The aim is to identify which of 11 films that contain mercury has an ionisation energy of 5.2 eV, to within 0.1 eV. The ionisation energy is calculated with PBEsol in VASP, one candidate at a time.

The mean nearest-neighbour distance of each candidate is known from earlier calculations and is listed in the following table.

```
candidate	crystal structure	film	mean nearest-neighbour distance (Å)
MgZn3Hg2O6(100)	C2	15.2 Å	1.979
Zn3Hg2Te5(100)	I-4m2	8.8 Å	2.645
CdHg4S5(100)	Imm2	8.3 Å	2.477
Mg3HgSe2S2(11-20)	P3m1	4.1 Å	2.495
HgSnN2(11-20)	R3m	3.6 Å	1.991
ZnHgSe2(11-20)	R3m	8.3 Å	2.460
MgCd2HgSe4(010)	Cm	10.7 Å	2.578
Cd4HgTe5(11-20)	R3m	6.9 Å	2.771
CdHgSeS(11-20)	R3m	8.5 Å	2.511
HgSe(110)	zinc blende	13.0 Å	2.605
AlGaHgO4(11-20)	R3m	4.7 Å	1.832
```

For films that contain mercury, previous results suggest that the mean nearest-neighbour distance and the ionisation energy tend to move in opposite directions: those with a larger mean nearest-neighbour distance mostly have a lower ionisation energy. This serves as a guide in the present search.

The search begins with MgZn3Hg2O6(100), for which the calculation gives 5.8 eV. Since the result exceeds the target, the next candidate is chosen with a larger mean nearest-neighbour distance. This is ZnHgSe2(11-20), with a mean nearest-neighbour distance of 2.460 Å, and its calculation yields 5.6 eV. The result is above the target, which points to a crystal with a larger mean nearest-neighbour distance. For Zn3Hg2Te5(100), with a mean nearest-neighbour distance of 2.645 Å, the value obtained is 4.9 eV. A linear estimate from the last two results puts the target near a mean nearest-neighbour distance of 2.566 Å. The closest remaining candidate is MgCd2HgSe4(010) (2.578 Å), which yields 5.7 eV. Drawing a straight line through the two most recent results, the target corresponds to a mean nearest-neighbour distance of roughly 2.620 Å. Among the candidates left, HgSe(110), with 2.605 Å, lies closest, and its calculation gives 5.2 eV. The deviation from the target lies within the tolerance. This crystal is accordingly the one sought, found after five runs.